A target minimum optical phonon frequency among crystals of four elements

The task is to find, among 11 crystals of four elements, a crystal with a minimum optical phonon frequency of 51.3 cm⁻¹, to within 5.0 cm⁻¹, calculating one candidate at a time with PET-OMAD-S in UPET.

Earlier calculations provide the bulk modulus for all of the candidates, collected in this table:

| candidate | bulk modulus (GPa) |
|---|---|
| Cu2AuPdSn2 (I4mm) | 113 |
| Zn3Hg2SeS4 (Imm2) | 66 |
| TaVMoP3 (P-6) | 197 |
| MgZn2CdS4 (P3m1) | 65 |
| YScInN3 (P-3m1) | 175 |
| GaCuTeSe (Cc) | 59 |
| CaMgC2O6 (R-3) | 93 |
| Zn3BeCd3Se7 (R3m) | 57 |
| GaIn3Sb3N (Pmm2) | 56 |
| Ga3In2Sb2As3 (Imm2) | 52 |
| TaNbWC3 (I4mm) | 311 |

Among earlier results for crystals of four elements, those with a higher bulk modulus mostly have a higher minimum optical phonon frequency, so that is what guides the choice here.

We start with CaMgC2O6, and its minimum optical phonon frequency comes out as 142.7 cm⁻¹.

The value lies above the target. A crystal with a lower bulk modulus should help, so Ga3In2Sb2As3 (52 GPa) is next, giving 33.6 cm⁻¹.

Drawing a straight line through the last two points, the target should sit near a bulk modulus of 59 GPa. The closest remaining candidate is GaCuTeSe, at 59 GPa, which gives 54.3 cm⁻¹.

That settles it: this crystal is the one we were looking for.